## Target effective hole mass: a search over crystals of four elements

The aim is to find, among 8 crystals of four elements, one with an effective hole mass of 0.732 mₑ (tolerance 0.040 mₑ). Each candidate is calculated in turn with PBE+SOC in GPAW 26.7.0. All crystal structures had been relaxed with PBEsol before these calculations. Below are the minimum direct gaps of the candidates, as found in earlier calculations.

| candidate | structure | minimum direct gap (eV) |
|---|---|---|
| Li3TaTe2Se2 | Cmm2 | 2.22 |
| ScAlGa2N4 | P-42m | 2.98 |
| AlGa2BN4 | P-42m | 2.99 |
| TaAg3Te2Se2 | Cmm2 | 1.69 |
| AlGaInN3 | P3m1 | 2.05 |
| GaInAsP | P-4m2 | 0.38 |
| LaAlInN3 | P3m1 | 0.70 |
| TaAu3Te2Se2 | Cmm2 | 1.04 |

The choice is guided by earlier results for crystals of four elements: where the minimum direct gap is larger, the effective hole mass is mostly larger.

The search begins with TaAg3Te2Se2, at 0.446 mₑ.

Since the value is too low, we pick Li3TaTe2Se2 with its larger minimum direct gap (2.22 eV) and obtain 1.353 mₑ.

From a straight line through the last two points, the minimum direct gap should be near 1.86 eV. We choose AlGaInN3, with 2.05 eV, and obtain 0.711 mₑ.

This lies close enough to the target of 0.732 mₑ, which makes this crystal the answer.